**The share of Pb replaced by Cd at which Pb2SeS (P4/mmm) reaches a given lattice parameter c**

Let us ask at what share of Pb replaced by Cd the lattice parameter c of Pb2SeS (P4/mmm) equals 5.6838 Å, allowing a tolerance of 0.0030 Å. The answer comes from calculations with r2SCAN, made in VASP. For this question the available settings are 0, 25, 50, 75 and 100 %, and the answer must be drawn from among them.

At 100 %, the starting point, the result is 5.5751 Å. The first run used a setting at one end of the available range, and its value came out too low. Only the settings on one side of it therefore remain, and the next is 75 %, which gives 5.6770 Å. The step was in the right direction but too short. A run further on, at 50 %, gives 5.6857 Å. The result meets the target of 5.6838 Å within the tolerance, which ends the search after three runs. Exactly 5.6838 Å would lie, by interpolation between the runs, at about 55.5 %.